The goal is to find which of 11 crystals with the Heusler structure that contain ruthenium has a transverse speed of sound of 3.860 km/s, within 0.070 km/s. The transverse speed of sound is calculated with PBE in CP2K, one candidate at a time. For each candidate, the volume per atom is already known from earlier work. The table shows these values.

\begin{tabular}{lr}
\hline
candidate & volume per atom (Å³) \\
\hline
AlRu2Mo & 14.3 \\
NbRuMo2 & 15.8 \\
NbAlRu2 & 14.8 \\
TaAlRu2 & 14.7 \\
TiTaRu2 & 15.3 \\
Hf2NiRu & 16.6 \\
Al2RhRu & 13.5 \\
LiIn2Ru & 17.6 \\
Al2CoRu & 12.7 \\
FeRu2Sn & 15.4 \\
TiNbRu2 & 15.4 \\
\hline
\end{tabular}

Among crystals with the Heusler structure that contain ruthenium, a larger volume per atom mostly goes with a lower transverse speed of sound. This is known from earlier results. It helps us choose the next candidate. The first candidate is TiTaRu2. Its transverse speed of sound comes out as 2.564 km/s. Since the value is too low, the search moves to a smaller volume per atom. The next candidate is Al2CoRu, with 12.7 Å³. It gives 4.004 km/s. A straight line through the last two results puts the target at a volume per atom of about 13.0 Å³. Of the remaining candidates, Al2RhRu comes nearest, with 13.5 Å³. It gives 3.884 km/s. The result lies within the tolerance. This crystal is the answer, found after three runs.